For Zn4Te2SeS (Cm), the thickness of a film with (010) faces giving a minimum direct gap of 1.719 eV, within 0.040 eV, was sought. The runs used PBE in the unnamed plane-wave code. Runs were available for 4.2, 6.3, 8.3 and 10.4 Å, and only for these.

Starting at 8.3 Å, the calculation returned 1.879 eV. Since the result was too high and a single run gave no direction, a second run followed at 6.3 Å. The result was 1.912 eV. The previous step led away from the target, so a run at 10.4 Å, on the opposite side, followed, giving 1.747 eV. The result lay within the tolerance of the target, so no further runs were made.